This section searches for the strain along [001] under uniaxial stress that brings the transverse strain of TiVCo2Si2 (Pmc2_1) to 0.88 %, to within 0.08 %, using PET-OMat-S calculations in UPET. Only the settings -2.4, -1.2, +1.2 and +2.4 % are available for runs.

At +2.4 %, the first run yields -0.72 %. It is known that a crystal that is stretched in one direction usually shrinks across it. As the value obtained so far is too low, the search moves to +1.2 %, and the result there is -0.36 %. A linear estimate from the last two results places the target near -2.9 %, so the next run is at -2.4 %, the closest setting. It gives 0.82 %. This meets the target of 0.88 % within the tolerance, and no further runs are needed.